**Finding the strain along [100] under uniaxial stress that gives Y6ScInN8 (C2/m) a target density**

You vary the strain along [100] under uniaxial stress for Y6ScInN8 (C2/m) until its density comes to 6.05 g/cm³ within 0.01 g/cm³. The calculations run in VASP 6.6.1 with PBEsol. You can run the calculation only at 0, +1.5, +3 and +4.5 %.

Run one uses 0 % and returns 6.10 g/cm³.

The current value is too high. From physics we know that stretching a crystal usually lowers its density, so +3 % is the sensible next choice. It yields 5.99 g/cm³.

A straight line through the two latest points meets the target at roughly +1.4 %. At +1.5 %, the nearest setting, the result is 6.05 g/cm³.

The value is within the tolerance, and the search ends after three runs.